### Determination of the biaxial strain in the (001) plane at which GeO2 (rutile) attains a target band gap

Calculations with PBEsol+D3(BJ) in GPAW 26.7.0 were used to establish the biaxial strain in the (001) plane at which GeO2 (rutile) attained a band gap of 1.528 eV, with a tolerance of 0.007 eV. The grid of settings comprised 0, +0.5, +1 and +1.5 % only.

The search began at 0 %, where the value was 1.579 eV. Since the result from the extreme setting used first was too high, all remaining candidates lay on one side of it. The run with +0.5 % followed and yielded 1.528 eV. This lay close enough to the target of 1.528 eV, and the search stopped after two runs.